## Searching crystals that contain gallium for a chosen estimated Vickers hardness

Which of 10 crystals that contain gallium had an estimated Vickers hardness of 4.40 GPa, within 0.30 GPa? The estimated Vickers hardness was calculated for one candidate at a time with PET-OMAD-S in UPET 0.3.1.

The table below shows the formation energy for every candidate, taken from earlier calculations.

```
candidate    structure  formation energy (eV/atom)
AlGaSbAs          Pmm2                     -0.2175
AlGa3P4          P-43m                     -0.4414
GaInP2            P3m1                     -0.2657
Al2Ga2InAs5       Imm2                     -0.3258
Ga4InN5            R3m                     -0.4407
AlGa3InSb5         R3m                     -0.1006
Ga4SbAs3         P-43m                     -0.2452
Ga2InAs3          P3m1                     -0.2490
Ga5Sb4As           R3m                     -0.1446
Al2GaB5N8           Pm                     -0.9557
```

The choice of candidates drew on a pattern seen earlier in crystals that contain gallium: where the formation energy was higher, the estimated Vickers hardness was mostly lower.

First came AlGaSbAs, and its estimated Vickers hardness turned out to be 4.87 GPa.

Since the value was above the target, Ga5Sb4As was tried next, with a higher formation energy of -0.1446 eV/atom. The result was 4.11 GPa.

The match was close enough to 4.40 GPa, and the search among the crystals ended with this one.